# In-plane stress of Bi (R-3m) as a function of biaxial strain in the (10-10) plane

The task: find the biaxial strain in the (10-10) plane at which the in-plane stress of Bi (R-3m) comes to 0.44 GPa, within 0.09 GPa. The runs use r2SCAN in VASP 6.6.1. Only a limited set of settings is available. It consists of -2, -1, +1 and +2 %.

We start at +2 %. The result is 0.83 GPa. Our value is too high. Because more stretching needs more tensile stress, the search moves toward -1 %. That run gives -0.49 GPa. Draw a straight line through the last two results. It hits the target at about +1.1 %. We run the nearest setting, +1 %, and get 0.43 GPa. Close enough. The target of 0.44 GPa is reached, and the search ends after three runs.